The task was to find, by calculation with PBEsol in VASP, the pressure at which Ba2ZrHfO6 (P4/mmm) has a static permittivity of 54 within 1. I should say that runs are possible at 0, 1.5, 3, 4.5 and 6 GPa and at nothing in between.

Starting at 6 GPa, the result was 46.
Next comes 3 GPa, with a result of 49. The reason for this choice is that the first run, at an end of the available settings, gave a value that was too low, which leaves only one side open.
Since the last step helped but didn't go far enough, I continued to 0 GPa. The result was 54.
With 54 at 0 GPa, the target is met. In all, this took three runs.